A search of films with (11-20) faces for a given ionisation energy

The task is to find, among 9 films with (11-20) faces, one with an ionisation energy of 7.805 eV ± 0.070 eV. Candidates are calculated one after another with HSE06@PBE in GPAW. Before these calculations, the crystal structures had been relaxed with PBEsol.

For each candidate, the table lists the band gap obtained in earlier calculations.

| candidate | crystal structure | film | band gap (eV) |
|---|---|---|---|
| AlGaInAs3(11-20) | P3m1 | 4.1 Å | 2.341 |
| AlGaInP3(11-20) | P3m1 | 7.9 Å | 2.015 |
| AlInO3(11-20) | R3m | 8.1 Å | 3.176 |
| GeSe(11-20) | R3m | 9.8 Å | 0.861 |
| Na3LiS4(11-20) | P-6m2 | 8.6 Å | 2.379 |
| Zn2PI(11-20) | R3m | 6.0 Å | 2.828 |
| CdHgS2(11-20) | P3m1 | 6.2 Å | 2.537 |
| NaBiSe2(11-20) | R3m | 4.9 Å | 2.078 |
| K2Be2AsP(11-20) | P-6m2 | 5.7 Å | 2.167 |

Among films with (11-20) faces, a larger band gap has mostly gone together with a higher ionisation energy in earlier results. The search uses this as a guide. The first candidate is NaBiSe2(11-20), with an ionisation energy of 5.840 eV. The result lies below the target, which points to a larger band gap. The next candidate is AlInO3(11-20), with 3.176 eV, and it gives 7.792 eV. This value satisfies the tolerance, and the search among the crystals stops with this one.